# The share of Sb replaced by S needed for a chosen lattice parameter a in GaIn3Sb4 (Cm)

Target: a lattice parameter a of 15.310 Å for GaIn3Sb4 (Cm), with a tolerance of 0.030 Å. We vary the share of Sb replaced by S and calculate each case with PBE in VASP. The settings we can actually compute are 0, 6.25, 12.5 and 25 %, and no others.

Run one, at 12.5 %: 15.139 Å. This is below the target, and one run is not enough to know which way to move. At 0 % the result is 15.316 Å. That is within the tolerance, so the search stops here.